We look among 13 crystals with the cubic perovskite structure that contain selenium for one with a density of 6.8 g/cm³, within 0.1 g/cm³. The candidates are calculated one after the other with PBE, using VASP. The table below gives the mean atomic mass of each candidate, which is known in advance.

| candidate | mean atomic mass (u) |
|---|---|
| FeBiSe3 | 100.3 |
| NaHgSe3 | 92.1 |
| CsRuSe3 | 94.2 |
| PdWSe3 | 105.4 |
| MgReSe3 | 89.5 |
| PtRuSe3 | 106.6 |
| TiMoSe3 | 76.1 |
| BaCaSe3 | 82.9 |
| RhBSe3 | 70.1 |
| CdNiSe3 | 81.6 |
| VTlSe3 | 98.4 |
| PtSnSe3 | 110.1 |
| ZnRhSe3 | 81.0 |

For crystals with the cubic perovskite structure that contain selenium, previous results indicate that the density is mostly higher where the mean atomic mass is higher. The search makes use of this when choosing the next crystal. The first candidate is MgReSe3, whose density comes out as 6.1 g/cm³. As the result lies below the target, the next choice is VTlSe3, with a higher mean atomic mass of 98.4 u. It gives 6.8 g/cm³. The result fits the target, so this is the crystal in question. In all, two runs were made.